Using SevenNet 0.13.0 with SevenNet-l3i5, we go through 8 crystals of space group P4/mmm, one at a time, to find a transverse speed of sound of 2.21 km/s within 0.05 km/s.

For every candidate, the mean atomic mass is already known and listed here.

```
candidate   mean atomic mass (u)
CaTaNO2                       53
TiMoCN                        42
Nb3SnPb2O9                    64
BaHfAl2O6                     47
Sr2TiNbO6                     41
Al2Ni9Ge                      55
Ba2SrHf3O9                    69
GeSnSe2                       87
```

Earlier results for crystals of space group P4/mmm show that those with a higher mean atomic mass mostly have a lower transverse speed of sound. We use this to guide the choice.

We start with Al2Ni9Ge, whose transverse speed of sound comes out as 3.05 km/s.

We need to come down, so we try a higher mean atomic mass: Ba2SrHf3O9 at 69 u, which gives 3.51 km/s.

Against expectation, Ba2SrHf3O9 ends up further from the target. The mean atomic mass is only part of the picture, and the search continues. With the result above the target, the next choice is GeSnSe2, which has a higher mean atomic mass of 87 u. Its result is 2.24 km/s.

This is close enough, so the search ends with this crystal after three runs.